Solution: a crystal among crystals that contain sulfur with a set band gap

The task is to find, among 11 crystals that contain sulfur, one whose band gap is 0.563 eV to within 0.100 eV. Each candidate is calculated separately with HSE03 in VASP 6.6.1. The structures used here come from an earlier relaxation with PBE. For all candidates, the mean atomic mass is known in advance:

| candidate | mean atomic mass (u) |
|---|---|
| Pb5TeS4 (R-3m) | 129.18 |
| Cd2SeS (P3m1) | 83.96 |
| MgHgS2 (P3m1) | 72.25 |
| SnPb2TeS2 (P3m1) | 120.80 |
| Al2CuAgS4 (I-4) | 44.20 |
| CdPb3Te3S (Pmm2) | 143.61 |
| CaTi4S8 (R-3m) | 37.54 |
| Hg2SeS (P3m1) | 128.05 |
| MnSO4 (Cmcm) | 25.17 |
| ScPS4 (I-4) | 34.03 |
| Zn2SeS (P3m1) | 60.45 |

In crystals that contain sulfur, as earlier results show, the band gap is mostly smaller where the mean atomic mass is higher. This points to which candidate to take. First, Al2CuAgS4 is calculated. The result is 2.699 eV. Too high. A higher mean atomic mass should help, so the next candidate is SnPb2TeS2, with a mean atomic mass of 120.80 u. It gives 0.543 eV. Since this result lies within the tolerance, this crystal is the one sought.